## Finding the biaxial strain in the (001) plane at which TiCo6W (P4/mmm) reaches a set density

Goal: a density of 10.384 g/cm³ for TiCo6W (P4/mmm), within 0.020 g/cm³, by adjusting the biaxial strain in the (001) plane. All runs use PBE in VASP. The workflow only runs at a fixed set of settings, so I can choose among 0, +0.75, +1.5 and +2.25 % and no other values.

Starting at +0.75 %, I get 10.511 g/cm³. At this point the result was too high. It is known that stretching a crystal usually lowers its density, so the next run used +1.5 % and gave 10.429 g/cm³. The straight line through the last two results crosses the target at about +1.91 %. At the nearest setting, +2.25 %, I get 10.350 g/cm³. Neither +1.5 % nor +2.25 % is close enough, although the target of 10.384 g/cm³ lies between their results and no setting sits between them. The better of the two is +2.25 % at 10.350 g/cm³. Drawing a straight line between the two results, I estimate about +1.93 %.